**Surface energy of films that contain indium: search for a target value**

Among 13 films that contain indium, one with a surface energy of 0.81 J/m² (tolerance 0.03 J/m²) is sought. Each candidate is calculated in turn at the PBEsol level in VASP. Values of mean nearest-neighbour distance for each candidate, from earlier calculations, are listed below.

\begin{tabular}{lrrr}
\hline
candidate & crystal structure & film & mean nearest-neighbour distance (Å) \\
\hline
GaInO3(11-20) & R3c & 5.3 Å & 1.956 \\
InI(010) & Cmcm & 12.5 Å & 3.191 \\
In2Ge2O7(110) & C2/m & 5.2 Å & 1.826 \\
In2AuSb2(001) & P2/c & 11.4 Å & 2.757 \\
AlIn2As3(100) & Imm2 & 6.3 Å & 2.519 \\
AlGa2InSb4(11-20) & P3m1 & 4.4 Å & 2.632 \\
Al3In2As2P3(11-20) & R3m & 6.1 Å & 2.398 \\
InBSbP(11-20) & P3m1 & 7.8 Å & 2.147 \\
InN(001) & rock salt & 9.3 Å & 2.305 \\
In2Si2O7(110) & C2/m & 5.2 Å & 1.725 \\
AlGaIn4N6(010) & Cm & 10.2 Å & 1.980 \\
InTlSe2(101) & I4/mcm & 7.8 Å & 2.685 \\
SrIn2Pt(001) & Cmcm & 11.8 Å & 2.832 \\
\hline
\end{tabular}

For films that contain indium, earlier results indicate that a larger mean nearest-neighbour distance mostly goes with a lower surface energy. The next candidate is chosen on this basis. For InTlSe2(101), the first candidate, the calculated surface energy is 0.47 J/m². The result falls short of the target. The next candidate has a smaller mean nearest-neighbour distance: InN(001) (2.305 Å), which gives 0.93 J/m². A linear estimate from the last two results gives a mean nearest-neighbour distance of roughly 2.404 Å. The closest remaining candidate is Al3In2As2P3(11-20) (2.398 Å), with a result of 0.81 J/m². The crystal therefore matches the target, and no further candidates are needed.